The task is to find, among 10 crystals of four elements, one with an effective hole mass of 0.26 mₑ, give or take 0.01 mₑ. Candidates are calculated one by one with BLYP+D3 in SIESTA 5.4.2.

Previous calculations supply the minimum direct gap of all the candidates, gathered in the table below.

```
candidate    structure  minimum direct gap (eV)
K2Au2I3Cl3        Fmm2                      0.3
NaLaMg4As4        P2/m                      1.0
Al2GaAsP2        I-4m2                      1.7
NaLaMg4Sb4        P2/m                      0.6
NaLaMg4P4         P2/m                      1.0
AlInCu2Te4         I-4                      0.5
Al2GaSb2As       I-4m2                      0.3
Mg2Zn2SeS3        P3m1                      2.2
NaLaMg4Bi4        P2/m                      0.6
Rb2Au2I3Cl3       Fmm2                      0.3
```

Looking at earlier results for crystals of four elements, a larger minimum direct gap generally comes with a larger effective hole mass. This trend, limited to crystals of four elements, shapes the search.

First up is NaLaMg4As4: its effective hole mass comes out at 0.30 mₑ. The last result is too high. Going to a smaller minimum direct gap means NaLaMg4Sb4, with 0.6 eV, and its result is 0.26 mₑ. This is the crystal being sought, so the search ends here.